We seek the pressure at which ZrCl4 (P2/c) has a volume per atom of 22.25 Å³. A deviation of 0.20 Å³ is accepted. The volume per atom is calculated with r2SCAN+D3(BJ), using GPAW. Only the settings 0, 1.5, 3 and 6 GPa can be computed. Values between them are not available.

The first run, at 0 GPa, gives 27.05 Å³. The current value is too high. We recall that pressure lowers the volume per atom. This points to 1.5 GPa as the next setting, and the calculation gives 24.98 Å³. A straight line through the last two runs reaches the target at about 3.5 GPa. The nearest available setting is 3 GPa. It gives 23.74 Å³. On a linear estimate, the target lies at about 4.8 GPa. The nearest setting we can use is 6 GPa. There the value is 22.11 Å³. This lies within the tolerance of the target, so the search ends.